# Finding the strain along [110] under uniaxial stress at which SiO2 (rutile) reaches a target minimum direct gap

This section seeks the strain along [110] under uniaxial stress that brings the minimum direct gap of SiO2 (rutile) to 5.48 eV, within 0.03 eV. The calculations are done with LDA in VASP 6.6.1. Within this work, runs are possible at -1.2, 0, +1.2 and +2.4 % and at no other settings.

The first run, at -1.2 %, gives 5.78 eV. A value that is too high at an end of the range leaves just one direction to go. So the search moves to 0 %. This run gives 5.68 eV. Linear estimation from the last two runs gives about +2.4 %. Of the available settings, +2.4 % lies nearest, and it yields 5.43 eV. The target lies between the results at 0 % and +2.4 %, so the next run is at +1.2 %, between the two. It gives 5.56 eV. No setting reaches the target. The neighbouring settings +1.2 % and +2.4 % give results on either side of 5.48 eV, but neither lies within the tolerance. The closer of the two is +2.4 %, with 5.43 eV. A straight line between the two results reaches the target at about +1.9 %.

In the table below, the runs described above appear in the order in which they were carried out.

```
strain (%),minimum direct gap (eV)
-1.2,5.78
0,5.68
2.4,5.43
1.2,5.56
```